At which strain along [010] under uniaxial stress does the density of Ta2Ni5Pd5 (Pmmm) reach 11.710 g/cm³, within 0.006 g/cm³? We answer this with BEEF-vdW calculations in VASP. We can run the calculations only at -3, -2, -1 and 0 %.

The first run, at 0 %, gives 11.697 g/cm³.

The current value is too low. Physics tells us that stretching a crystal usually lowers its density. On that basis we pick -1 % next and get 11.727 g/cm³.

No setting reaches 11.710 g/cm³ within the tolerance. The target lies between the results for -1 % and 0 %, but neither comes close enough. The closest is 0 %, with 11.697 g/cm³. A straight line between the two results reaches 11.710 g/cm³ at about -0.4 %.